The mean nearest-neighbour distance of Co2NiCu (R3m) should come to 2.4314 Å, give or take 0.0004 Å. We vary the biaxial strain in the (10-10) plane and compute the mean nearest-neighbour distance with PBEsol in VASP 6.6.1. We can only run the calculations at 0, +0.8, +1.6 and +2.4 %.

First run: 0 %, giving 2.4274 Å.

The current value is too low, and stretching a crystal usually moves its atoms apart. We therefore try +0.8 % and get 2.4312 Å.

That matches 2.4314 Å within the tolerance, and the search is done.